For 9 crystals of the CsCl type, the formation energy is computed candidate by candidate with MS2 in VASP until one reaches 0.23 eV/atom within 0.03 eV/atom. From earlier calculations, the candidates have the following mean nearest-neighbour distances:

```
candidate  mean nearest-neighbour distance (Å)
RuSi                                    2.5224
MnAl                                    2.5314
FePd                                    2.6121
OsSi                                    2.5397
MnHg                                    2.8457
MnZn                                    2.5513
AlRu                                    2.5797
WSi                                     2.6201
AgRu                                    2.6883
```

Earlier results for crystals of the CsCl type show that a larger mean nearest-neighbour distance mostly accompanies a higher formation energy. This trend guides the choice of candidates. The search starts with MnAl: -0.25 eV/atom. The last value lies below the target. Moving to a larger mean nearest-neighbour distance, WSi (2.6201 Å) is calculated, and 0.25 eV/atom is obtained. This is the crystal that was sought, and the search ends.